Aim of this experiment: find, among 11 crystals that contain germanium, one with a minimum direct gap of 5.6 eV (tolerance 0.2 eV). Method: DD-r2SCANH in the unnamed code, one candidate after the other. Before these calculations, all structures were relaxed with r2SCAN. The following table gives the known mean atomic mass of the candidates.

```
candidate,structure,mean atomic mass (u)
Ge3Se4O2,P1,62.86
La2MgGeO6,R-3,47.07
ZnCu2GeS4,I-4,49.17
Mg2SiGeO6,C2/m,24.53
Mg2GeSnO6,C2/m,33.59
Ba2SiGeO6,Fm-3m,47.14
Mg2TiGeO6,C2/m,26.51
Ca2SiGeO6,Fm-3m,27.69
GeSe2,I-42d,76.86
Hf3GeO8,Immm,61.34
Sr2SiGeO6,Fm-3m,37.19
```

For crystals that contain germanium, earlier results indicate that the minimum direct gap is mostly smaller when the mean atomic mass is higher. The next candidate is chosen with this in mind.

We start with Hf3GeO8 and obtain a minimum direct gap of 5.0 eV. We are below the target and go to a lower mean atomic mass: the calculation for ZnCu2GeS4, with a mean atomic mass of 49.17 u, yields 1.9 eV. Contrary to the rule of thumb, ZnCu2GeS4 took us further from the target. The mean atomic mass evidently does not decide everything, and the search goes on. Since we are below the target, we move to a lower mean atomic mass. Mg2SiGeO6, at 24.53 u, gives 7.3 eV. The last two results, on a straight line, point to a mean atomic mass of roughly 32.29 u. Among those left, Mg2GeSnO6 is closest (33.59 u). Result: 5.6 eV. Hence this crystal is the one we set out to find, and the search ends.